**Crystals that contain ruthenium: looking for a given density of states near the Fermi level**

Out of 10 crystals that contain ruthenium, we want one whose density of states near the Fermi level comes to 0.58 states/eV per atom, with a tolerance of 0.04 states/eV per atom. The density of states near the Fermi level is computed with r2SCAN in the unnamed code, one candidate after another. Here are the mean nearest-neighbour distances of the candidates, all from earlier calculations.

```
candidate   structure  mean nearest-neighbour distance (Å)
Ti2RuMo       Heusler                               2.6896
NbRuMoC         P-6m2                               2.2828
PdIrRu2Si2      P-6m2                               2.4920
VRu3         P6_3/mmc                               2.6121
Ti2AlRu        P4/mmm                               2.6779
Al3CoRhRu        Amm2                               2.5082
Al5Cu3Ru2        C2/m                               2.5060
Al2RhRu       Heusler                               2.5770
AgRu3          P4/mmm                               2.6527
NiRu5           P-6m2                               2.5884
```

For crystals that contain ruthenium, earlier results suggest that the mean nearest-neighbour distance and the density of states near the Fermi level rise together: a larger mean nearest-neighbour distance mostly means a higher density of states near the Fermi level. The choice of candidate follows this rule.

First we calculate Ti2AlRu and get 0.87 states/eV per atom.

The value is above the target, so we go to a smaller mean nearest-neighbour distance. NiRu5, with 2.5884 Å, gives 0.93 states/eV per atom.

The result for NiRu5 breaks the rule of thumb, a reminder that the mean nearest-neighbour distance is not the only factor. The search continues. We are above the target. The next crystal, PdIrRu2Si2, has a smaller mean nearest-neighbour distance (2.4920 Å) and gives 0.80 states/eV per atom.

Drawing a straight line through the last two points, we expect the target near a mean nearest-neighbour distance of 2.3289 Å. We pick NbRuMoC (2.2828 Å), the nearest remaining, and get 0.58 states/eV per atom.

That matches the target within the tolerance, and the search ends with this crystal.